# Searching crystals of three elements for a wanted electronic permittivity

I looked for a crystal among 9 crystals of three elements whose electronic permittivity is 7.816, allowing 0.200 either way, using PBEsol+U in the unnamed plane-wave code on one candidate at a time.

For reference, here is the band gap of every candidate from earlier calculations.

<table>
<tr><th>candidate</th><th>band gap (eV)</th></tr>
<tr><td>LiCuS (half-Heusler)</td><td>1.610</td></tr>
<tr><td>CuScO2 (P6_3/mmc)</td><td>3.104</td></tr>
<tr><td>LiScO2 (P6_3/mmc)</td><td>3.775</td></tr>
<tr><td>ScAuO2 (P6_3/mmc)</td><td>1.874</td></tr>
<tr><td>MgZnSe2 (P3m1)</td><td>1.647</td></tr>
<tr><td>ScAuO2 (R-3m)</td><td>1.794</td></tr>
<tr><td>LiScO2 (R-3m)</td><td>3.777</td></tr>
<tr><td>MgZnO2 (R-3m)</td><td>2.803</td></tr>
<tr><td>AlCuTe2 (I-42d)</td><td>1.501</td></tr>
</table>

I rely on a trend seen in earlier results for crystals of three elements: those with a larger band gap mostly have a lower electronic permittivity.

1. My first calculation is for AlCuTe2. The result is 8.991.
2. Too high, so I move to a larger band gap and pick ScAuO2 (R-3m) (1.794 eV). The result is 7.725.

So this is the one, found after two runs.